**Finding the pressure that gives Si3GeO8 (C2/m) a chosen minimum direct gap**

The question is which pressure gives Si3GeO8 (C2/m) a minimum direct gap of 4.03 eV, with a tolerance of 0.01 eV. Runs with PBEsol in VASP 6.6.1 settle it. The setting must come from the list 0, 2, 4 and 6 GPa, as these are the only values at which a run is possible.

The first run, at 0 GPa, gives 3.85 eV. With the first run at the outermost setting and its value too low, all remaining settings lie on a single side. The calculation therefore continues with 4 GPa, which yields 4.03 eV. This lies within the tolerance, and the search ends after two runs.